Calculations at the PBE level in CP2K are used here to find, one by one, which of 10 crystals of space group F-43m has a mean nearest-neighbour distance of 1.766 Å, within 0.030 Å.

For all candidates the mean atomic mass is known in advance, as the table shows.

```
candidate   mean atomic mass (u)
BaHfMoO6                    56.4
RbClO4                      30.8
CaHfMoO6                    45.6
CaTaSbO6                    48.8
LiInIr4O8                   72.8
BaNaSnBiO6                  58.4
SrHfMoO6                    50.9
BaSrZrHfO6                  59.1
LuAlNiRe                   111.7
MgTaZnRe                   114.2
```

Guiding the choice is a rule from earlier results for crystals of space group F-43m: a higher mean atomic mass mostly comes with a larger mean nearest-neighbour distance.

A first calculation on BaHfMoO6 yields 2.063 Å. Too high. Next is RbClO4, whose mean atomic mass of 30.8 u is lower, with a result of 1.784 Å. That matches 1.766 Å closely enough, so the search stops after two runs.